This search looks for the biaxial strain in the (0001) plane at which LiGaSeS (P3m1) reaches a density of 3.88 g/cm³, within 0.01 g/cm³. I ran the calculations with PBE+D3(BJ) in the unnamed plane-wave code. The available settings are limited to -2, -1, 0, +1 and +2 %, and I have no runs at any other value.

At +2 %, the first result was 3.64 g/cm³.

The value so far is too low. Since stretching a crystal usually lowers its density, I moved to +1 %, which gave 3.70 g/cm³.

From a straight line through the last two runs I expected the target near -2.0 %. The run at -2 %, the nearest setting, gave 3.88 g/cm³.

The result lies within the tolerance of the target, so no further runs are needed.